**Selecting among crystals that contain yttrium by their longitudinal speed of sound**

Which of 10 crystals that contain yttrium has a longitudinal speed of sound of 9.40 km/s, within 0.10 km/s? The longitudinal speed of sound was calculated for one candidate at a time with PET-OMAD-S+D3(BJ) in UPET 0.3.1.

The table below lists the mean atomic mass of each candidate, which is already known.

| candidate | structure | mean atomic mass (u) |
|---|---|---|
| YSc6N7 | R-3m | 33 |
| YSc2AlN4 | Cmmm | 33 |
| YAl4GaN6 | Cm | 29 |
| YGaIn4N6 | P-3m1 | 58 |
| YSc4InN6 | Cm | 39 |
| YSc2N3 | I4/mmm | 37 |
| YInN2 | I4_1/amd | 58 |
| YSc2AlN4 | Cm | 33 |
| YSc3InN5 | Cm | 41 |
| YSc2In2N5 | R3m | 48 |

For crystals that contain yttrium, earlier results indicate that the longitudinal speed of sound is mostly lower where the mean atomic mass is higher. The choice of candidates follows this tendency. A first calculation on YInN2 yields 6.44 km/s. The value lies below the target. YSc6N7, whose mean atomic mass is lower at 33 u, is therefore calculated next and gives 9.37 km/s. The result falls within the tolerance, so this crystal is the one that was looked for, and the search ends after two runs.